## Finding the biaxial strain in the (001) plane that gives TiGeO4 (I-4m2) a desired strain normal to the plane

Using CP2K with rev-vdW-DF2, we looked for the biaxial strain in the (001) plane at which TiGeO4 (I-4m2) attains a strain normal to the plane of -2.706 %, accepting results within 0.300 %. Runs are available at -2.4, -1.2, +1.2 and +2.4 % and at no other settings.

At -2.4 %, the starting point, the result is 3.099 %. The value so far is too high. Since a crystal that is stretched in a plane usually gets thinner across it, the next run moved to -1.2 %, which gave 1.514 %. Following a straight line through the two most recent runs, we expect the target around +2.0 %. At +2.4 %, the nearest available setting, we obtain -2.662 %. That result lies within the tolerance, and no further runs were needed. The search took three runs in total.